# Selecting a crystal from crystals of space group Cm that contain arsenic by its Debye temperature

Among 15 crystals of space group Cm that contain arsenic, we seek one whose Debye temperature equals 328.54 K within 9.00 K, evaluating the candidates one after another with PET-OMAD-S in UPET.

The candidates and their mean nearest-neighbour distances, known from earlier calculations, are listed below.

```json
[
  {"candidate": "Al3SbAs2", "mean nearest-neighbour distance (Å)": 2.49},
  {"candidate": "AlGa7As5P3", "mean nearest-neighbour distance (Å)": 2.39},
  {"candidate": "Al7InSb2As2P4", "mean nearest-neighbour distance (Å)": 2.43},
  {"candidate": "AlGaIn2As4", "mean nearest-neighbour distance (Å)": 2.50},
  {"candidate": "Ga4In2As3P3", "mean nearest-neighbour distance (Å)": 2.43},
  {"candidate": "In6AsP5", "mean nearest-neighbour distance (Å)": 2.55},
  {"candidate": "AlGaIn2AsP3", "mean nearest-neighbour distance (Å)": 2.42},
  {"candidate": "In8AsP7", "mean nearest-neighbour distance (Å)": 2.40},
  {"candidate": "Ga2In2SbAs3", "mean nearest-neighbour distance (Å)": 2.53},
  {"candidate": "InB5Sb5As", "mean nearest-neighbour distance (Å)": 2.25},
  {"candidate": "AlGa2InSb2As2", "mean nearest-neighbour distance (Å)": 2.53},
  {"candidate": "Al5AsP4", "mean nearest-neighbour distance (Å)": 2.38},
  {"candidate": "AlGaIn3As3P2", "mean nearest-neighbour distance (Å)": 2.47},
  {"candidate": "AlB2SbAsP", "mean nearest-neighbour distance (Å)": 2.13},
  {"candidate": "AlB4SbAs4", "mean nearest-neighbour distance (Å)": 2.12}
]
```

Earlier results for crystals of space group Cm that contain arsenic show that those with a larger mean nearest-neighbour distance mostly have a lower Debye temperature, and this guided the choice of candidates.

1. The search starts with AlB4SbAs4, for which the Debye temperature is 494.30 K.
2. This is too high, so a crystal with a larger mean nearest-neighbour distance comes next: AlGa7As5P3, whose mean nearest-neighbour distance is 2.39 Å. It gives 343.41 K.
3. Following a linear estimate of about 2.42 Å for the mean nearest-neighbour distance, we choose AlGaIn2AsP3, the closest remaining candidate at 2.42 Å, and obtain 320.01 K.

Since this result lies within the tolerance, the crystal is the one sought, and no further candidates were needed.